Task: find the share of Co replaced by Ni at which Co4Si3Ge (R3) has a lattice parameter a of 6.2618 Å, within 0.0009 Å. The runs use PBEsol in VASP. We can run the calculation at 0, 6.25, 12.5 and 25 % only.

At 6.25 %, the first run gives 6.2574 Å.

This is too low. One run does not show which way to go. So a second run is made at 25 %. It gives 6.2729 Å.

From the last two runs, a straight line puts the target at about 11.6 %. The nearest setting is 12.5 %. There we get 6.2617 Å.

The value lies within the tolerance, so we stop.

All runs described above are listed here in order.

<table>
<tr><th>share replaced (%)</th><th>a (Å)</th></tr>
<tr><td>6.25</td><td>6.2574</td></tr>
<tr><td>25</td><td>6.2729</td></tr>
<tr><td>12.5</td><td>6.2617</td></tr>
</table>